## The biaxial strain in the (001) plane at which HfN (rock salt) reaches the target mean nearest-neighbour distance

The task is to determine the biaxial strain in the (001) plane that brings the mean nearest-neighbour distance of HfN (rock salt) to 2.22 Å ± 0.01 Å, by calculations with SevenNet-0 in SevenNet 0.13.0. The accessible settings are limited to 0, +1, +2 and +3 %.

Run one is made at 0 % and gives 2.27 Å. A value too high at the extreme setting leaves settings on one side only. Of these, +1 % comes next. Its result is 2.25 Å.

Since the last change fell short of the target, the search goes further, to +2 %. It yields 2.24 Å. The value moved toward the target without reaching it, so the search continues to +3 %. There the result is 2.22 Å. The search ends here, after four runs. The result is within the tolerance.